The task was to find the pressure at which the minimum direct gap of Zn2TeSe (P-4m2) reached 2.599 eV, within 0.010 eV. This was answered with calculations using PBE0@PBE in GPAW 26.7.0. The geometries came from an earlier relaxation with PBEsol. Calculations were possible only at 0, 2, 4 and 6 GPa, so the search was restricted to these settings.

A first run was made at 2 GPa. It gave 2.704 eV.

This came out too high, but one run alone did not show the direction, so a second run followed at 0 GPa, giving 2.606 eV.

This was close enough to the target, and we stopped the search at that point.